Determination of the thickness of a film with (11-20) faces at which ZrHf2CN (R3m) attains a target mean nearest-neighbour distance

To locate the thickness of a film with (11-20) faces giving a mean nearest-neighbour distance of 2.151 Å (within 0.002 Å) for ZrHf2CN (R3m), a series of r2SCAN calculations was run in VASP. The grid of settings comprised 4.9, 6.5, 8.1 and 9.7 Å only.

The initial setting was 4.9 Å, giving 2.113 Å. Since the result from the extreme setting used first was too low, all remaining candidates lay on one side of it. The run with 6.5 Å followed and yielded 2.115 Å. Proceeding further in the same direction, to 9.7 Å, gave 2.152 Å. With this result inside the tolerance, the search ended.

The table below lists the complete set of runs, ordered as they were carried out.

| thickness (Å) | mean nearest-neighbour distance (Å) |
|---|---|
| 4.9 | 2.113 |
| 6.5 | 2.115 |
| 9.7 | 2.152 |